Finding a crystal with a given electron affinity among sheets that contain bromine

Which of 12 sheets that contain bromine has an electron affinity of 4.039 eV, within 0.050 eV? We calculate the electron affinity one candidate at a time with HSE06 in VASP. The structures had been relaxed beforehand with PBE.

Earlier calculations give the band gap of each candidate, listed below.

```
candidate   band gap (eV)
SrCdBr4              4.40
Cu2Te4BrCl           1.81
Pb3BrCl5             3.98
CaCdBr4              4.58
ZnHgBr4              3.19
PbBrCl               3.82
GdLuBr6              5.44
GdYBr6               5.38
Mg2SnBr6             3.79
NiBr2                3.39
HgSnBr6              2.90
ZnCdBr4              4.53
```

Among sheets that contain bromine, a larger band gap has mostly gone with a smaller electron affinity in earlier results, and the search uses this as a guide.

1. We start with Cu2Te4BrCl, which gives 4.172 eV.
2. Too high. Moving to a larger band gap, we try HgSnBr6 (2.90 eV) and get 5.018 eV.
3. With HgSnBr6, the value moved away from the target despite the rule of thumb. Since band gap does not settle it alone, the search continues. With the result too high, we turn to CaCdBr4, which has a larger band gap (4.58 eV). Result: 3.693 eV.
4. A linear estimate based on the last two results gives a band gap of about 4.14 eV. Of the remaining crystals, Pb3BrCl5 is closest at 3.98 eV, and its result is 3.984 eV.
5. The linear estimate from the last two results is a band gap of about 3.87 eV. PbBrCl, with 3.82 eV, is nearest among those left and gives 3.996 eV.

The search is therefore over: this crystal meets 4.039 eV.